In this example we search among 11 crystals of space group C2/m that contain sulfur. The goal is a density of states near the Fermi level of 0.259 states/eV per atom, within 0.020 states/eV per atom. We run PBEsol calculations in VASP, one candidate after another. Here is a table of the mean nearest-neighbour distance for all candidates. The values come from earlier calculations.

| candidate | mean nearest-neighbour distance (Å) |
|---|---|
| Fe3S4 | 2.193 |
| Zn4SnSe4S | 2.579 |
| Mo2S3O3 | 2.047 |
| Hf3S4 | 2.527 |
| MgCuS2 | 2.362 |
| ZnCuS2 | 2.310 |
| LiCuAgS2 | 2.418 |
| BiSbS3 | 2.511 |
| Zn4Te2SeS | 2.623 |
| Ti2FeSe2S2 | 2.348 |
| V2SeS | 2.357 |

We can use earlier results for crystals of space group C2/m that contain sulfur. In these, a larger mean nearest-neighbour distance usually comes with a lower density of states near the Fermi level. So the mean nearest-neighbour distance helps us choose.

Let us begin with ZnCuS2. Its density of states near the Fermi level is 0.323 states/eV per atom. The target is lower than this. We move to a crystal with a larger mean nearest-neighbour distance. That is V2SeS, at 2.357 Å. The result is 0.992 states/eV per atom. With V2SeS, we got further from the target. The rule of thumb did not work here. Other things besides the mean nearest-neighbour distance matter. The search goes on. As the result is too high, we proceed to Zn4Te2SeS, whose mean nearest-neighbour distance of 2.623 Å is larger. The calculation gives 0.274 states/eV per atom. That is a match. The crystal meets the target of 0.259 states/eV per atom, and the search ends after three runs.